The task is to find, among 10 crystals of space group Cm, one with a shear modulus of 21.3 GPa, within 5.0 GPa. Candidates are calculated one after another with PET-OMat-S in UPET. The table below gives the volume per atom for each candidate, taken from earlier calculations.

| candidate | volume per atom (Å³) |
|---|---|
| Cd6SeS5 | 26.8 |
| Si2SnC5 | 10.9 |
| CaCu2SnSe3S | 25.4 |
| W2PN3 | 11.2 |
| Fe3CoNiPd | 12.2 |
| In4NiAg6Au | 18.8 |
| Ta2W4C5N | 10.8 |
| Sc2AlBP4 | 19.3 |
| Zr2TaCo3 | 15.9 |
| CoNi2Pt4IrSi8 | 14.1 |

Among crystals of space group Cm, a larger volume per atom has mostly gone with a lower shear modulus in earlier results. This guides which candidate to try next.

Starting with W2PN3, we obtain 152.4 GPa.

Because the last result is too high, the next choice is In4NiAg6Au, a crystal with a larger volume per atom (18.8 Å³). It gives 17.9 GPa.

The result is within the tolerance, so this is the crystal we were looking for.